# Which of the crystals of space group P4/mmm meets the transverse speed of sound target

Target: a transverse speed of sound of 5.054 km/s, within 0.100 km/s, among 10 crystals of space group P4/mmm. Calculations run one candidate at a time, with PET-OMat-S in UPET. Each candidate and its mean nearest-neighbour distance, computed earlier:

| candidate | mean nearest-neighbour distance (Å) |
|---|---|
| InNiAu2 | 2.879 |
| FeCo2Ni | 2.493 |
| Ti2Ru3W | 2.652 |
| Ga2Cu | 2.555 |
| AlCo2Ir | 2.507 |
| Hg3SnTe2S2 | 2.913 |
| TiNb3CN3 | 2.212 |
| ReMoO6 | 1.892 |
| Ca2TiMnO6 | 2.062 |
| Ti2CoW | 2.651 |

Guide for the choice: in earlier results for crystals of space group P4/mmm, mean nearest-neighbour distance and transverse speed of sound mostly move in opposite directions, a larger mean nearest-neighbour distance with a lower transverse speed of sound.

1. Ti2Ru3W is calculated first and gives 3.129 km/s.
2. To raise the result, the next crystal has a smaller mean nearest-neighbour distance: TiNb3CN3, at 2.212 Å. Its calculation gives 4.224 km/s.
3. Since the value is too low, Ca2TiMnO6 is tried next for its smaller mean nearest-neighbour distance of 2.062 Å. It gives 5.017 km/s.

Found after three runs: this crystal is within the tolerance of the target value.